**Finding the shear strain between [001] and [110] that gives ZnAg (CsCl type) a target mean nearest-neighbour distance**

To find the shear strain between [001] and [110] at which ZnAg (CsCl type) has a mean nearest-neighbour distance of 2.6867 Å (within 0.0010 Å), I ran a series of PBEsol calculations in Quantum ESPRESSO 7.5. Please keep in mind that only 0, +0.75, +1.5 and +2.25 % can be computed. Intermediate settings are not accessible.

At 0 %, the calculation gives 2.6961 Å. Since the starting point was an extreme setting and the result was too high, the search can only move in one direction. The next candidate is +0.75 %, and it yields 2.6866 Å. The result is within the tolerance, which ends the search after two runs.